**Finding the share of Ba replaced by Sr that gives Ba2In2O5 (Ima2) its wanted lattice parameter b**

This search asks at which share of Ba replaced by Sr Ba2In2O5 (Ima2) reaches a lattice parameter b of 6.20 Å, within 0.01 Å. SIESTA 5.4.2 with PBE supplies the values. Only the settings 0, 25, 50, 75 and 100 % are available for a run, and the search stays within them.

The search begins at 50 %, which gives 6.23 Å. This is too high, and a single run does not show which way to go. A second run at 100 % gives 6.18 Å. Drawing a straight line through the last two results, we expect the target at about 80 %. The closest setting we can use is 75 %, which yields 6.20 Å. This meets the target of 6.20 Å within the tolerance, after three runs in total.